Calculations with PBEsol in Quantum ESPRESSO determine at which shear strain between [001] and [110] the minimum optical phonon frequency of Li2O (antifluorite) reaches 426 cm⁻¹ within 1 cm⁻¹. Computations were restricted to 0, +0.75, +1.5 and +2.25 %.

A first run at +0.75 % gives 438 cm⁻¹. This is too high, and one run does not show which way to go, so a second run is made at +1.5 %. It gives 432 cm⁻¹. A straight line through the last two runs reaches the target at about +2.25 %. The nearest available setting, +2.25 %, gives 425 cm⁻¹. This meets the target within tolerance, which ends the search.